The question addressed here is at which strain along [001] under uniaxial stress the density of WMo2 (Fmmm) reaches 13.25 g/cm³, within 0.01 g/cm³. It is answered by EAM calculations in LAMMPS. The available runs are restricted to -2, -1, 0, +1 and +2 %, and no intermediate settings can be computed.

The search begins at 0 %, where the value is 13.20 g/cm³. The current value is too low. It is known that stretching a crystal usually lowers its density. The search therefore moves to −2 %, which yields 13.30 g/cm³. The straight line through the two most recent results meets the target at roughly −1.0 %. At −1 %, the nearest setting that can be used, the calculation gives 13.25 g/cm³. With this result inside the tolerance, the search ends.